Calculations with EAM in LAMMPS 22 Jul 2025 were used to find the pressure at which Ti2TaCu3 (P3m1) has a volume per atom of 14.420 Å³, within 0.080 Å³. No runs can be made at settings other than 0, 5, 10 and 15 GPa.

The search was started at 0 GPa, where 15.137 Å³ was obtained. The run so far gave a value that is too high, and pressure lowers the volume per atom. This points towards 10 GPa, which was run next and gave 13.900 Å³. The last two runs, joined by a straight line, reach the target at about 5.8 GPa. The run at 5 GPa, the nearest available setting, gave 14.458 Å³. The target of 14.420 Å³ is met within the tolerance, so no further runs were needed.